Screening of crystals that contain indium by band gap

The question addressed was which of 13 crystals that contain indium would have a band gap of 1.691 eV with a tolerance of 0.070 eV. Calculations with LAK in VASP 6.6.1 were performed on one candidate at a time. These calculations were performed on structures relaxed in advance with PBE. For all candidates, the mean atomic mass was available beforehand. The values are listed below.

```
candidate	mean atomic mass (u)
ScAlInN3 (Cm)	38.13
CaIn2AsP (P6_3mc)	75.12
InCd (R-3m)	113.61
AlIn2N3 (P6_3mc)	49.77
Ga2InN3 (I4/mmm)	49.38
GaInS3 (R3c)	56.14
InSb (Pmmn)	118.29
InPb2BiO6 (Fm-3m)	83.42
Al2InSb3 (P3m1)	89.01
AlIn2N3 (P-3m1)	49.77
Ga4InN5 (R3m)	46.37
InRh2Ge3 (Fmm2)	89.75
AlIn3O6 (Cm)	46.74
```

Among crystals that contain indium, a higher mean atomic mass had been found mostly to go with a smaller band gap in earlier results. The search made use of this trend.

1. The search began with ScAlInN3, which gave a band gap of 2.412 eV.
2. As the value exceeded the target, the next candidate was GaInS3, whose mean atomic mass was higher at 56.14 u. The result was 1.103 eV.
3. A straight line through the last two results put the target at a mean atomic mass of about 48.05 u. Of the candidates left, AlIn3O6 came nearest, at 46.74 u, and it gave 1.696 eV.

The crystal was therefore the one sought, and the search concluded.